I want to know at what share of Mg replaced by Cd the lattice parameter a of MgSe (zinc blende) comes to 5.95 Å, within 0.01 Å, and I determine this from PET-MAD-S 1.6 calculations run in UPET. Runs are available only at 0, 25, 50, 75 and 100 %.

Starting point: 100 %, with a result of 6.13 Å.

The first run was at the end of the setting range, and its value was too high. With only one direction left, I moved to 75 %, which gave 6.08 Å.

A linear estimate from the last two points puts the target near 10 %. I ran the closest setting, 0 %, and got 5.95 Å.

This value is acceptable, and I stopped the search.

Below is a summary of each run mentioned so far, kept in the order they were made.

| share replaced (%) | a (Å) |
|---|---|
| 100 | 6.13 |
| 75 | 6.08 |
| 0 | 5.95 |